At which biaxial strain in the (001) plane does the maximum zone-centre phonon frequency without LO shift of Ba2TiSnO6 (Fm-3m) come to 782.62 cm⁻¹, within 3.00 cm⁻¹? We answer this with rigid-ion Morse calculations in LAMMPS. Calculations are only available at the following settings: -2.4, -1.2, 0, +1.2 and +2.4 %.

To begin with, we calculate at -1.2 % and get 816.46 cm⁻¹. The result is too high, and with just one run the direction is unclear. We therefore try 0 %, which gives 797.37 cm⁻¹. A linear estimate based on the last two runs gives about +0.9 %. The closest available choice is +1.2 %, which yields 784.12 cm⁻¹. With that, the result is within the tolerance and the search is done.